We ask at which biaxial strain in the (0001) plane the density of TiNb3Al4Ru8 (R-3m) reaches 8.65 g/cm³, within 0.02 g/cm³. We answer this with PET-OMat-S calculations in UPET. Calculations are available only at -1.2, 0, +1.2 and +2.4 %.

We start at +2.4 %. This gives 8.53 g/cm³. The current result is too low. It is known that stretching a crystal usually lowers its density. This points to 0 %, which yields 8.78 g/cm³. We draw a straight line through the last two results. It reaches the target at about +1.2 %. At +1.2 %, the nearest option, we obtain 8.66 g/cm³. The search is complete after three runs, as this result lies within the tolerance.

The runs described above are collected below in the order performed.

| strain (%) | density (g/cm³) |
|---|---|
| 2.4 | 8.53 |
| 0 | 8.78 |
| 1.2 | 8.66 |